Search among crystals of space group Imm2 that contain sulfur for a prescribed minimum direct gap

The search covers 9 crystals of space group Imm2 that contain sulfur, with the aim of finding a minimum direct gap of 3.43 eV (tolerance 0.10 eV). Candidates were calculated one after another with HSE06@PBE in GPAW 26.7.0. The calculations used crystal structures that had been relaxed with r2SCAN. The candidates and their known values of mean atomic mass are given in the table below.

```
candidate   mean atomic mass (u)
BaSrSn2S6                  65.47
MgZn2Hg2S5                 71.65
K4HfCS6                    44.94
Cd3SeS2                    80.05
MgZn4S5                    44.61
Zn5SeS4                    53.41
Zn2BeTeS2                  55.25
Cd2HgTe2S                 118.78
Na3LiZn2S4                 33.49
```

Within crystals of space group Imm2 that contain sulfur, earlier results link a higher mean atomic mass to a smaller minimum direct gap in most cases. The candidates were chosen on this basis.

The calculation for Zn5SeS4, taken first, yields 2.91 eV. Too low. Moving to a lower mean atomic mass, the next candidate is MgZn4S5 (44.61 u), which yields 3.48 eV. The result matches the target of 3.43 eV within the tolerance, so this is the crystal sought.